# Volume per atom among crystals that contain aluminium

Target: a volume per atom of 11.50 Å³, within 0.60 Å³. Candidates: 12 crystals that contain aluminium. Method: PBEsol in VASP, one calculation at a time. For each candidate the mean atomic mass is available in advance:

```
candidate      structure  mean atomic mass (u)
AlAuIr3B7             Pm                  73.0
AlGaIn2As4           I-4                  78.3
AlGa2Sb2As            Cm                  80.8
Sc2Al2InN5          R-3m                  32.9
Y2AlGaO6             R-3                  37.1
Al5As4N              R3m                  44.9
Al2GaAs3            P3m1                  58.1
Al6Co2Ni2CuPt       Pmm2                  54.6
ScAlGa4In2As8         Pm                  73.7
Al5InN6             P31m                  27.8
Al4As3P             P3m1                  45.5
ScAlGa3InN6           R3                  40.0
```

Earlier data on crystals that contain aluminium help here. Those with a higher mean atomic mass tend to have a larger volume per atom. So the mean atomic mass points to the next candidate. The search begins with Al5As4N, whose volume per atom is 20.24 Å³. Since the result is too high, the next candidate has a lower mean atomic mass. This is Al5InN6, with 27.8 u. Its result: 11.18 Å³. This meets the target: Al5InN6, with 11.18 Å³. It took two runs.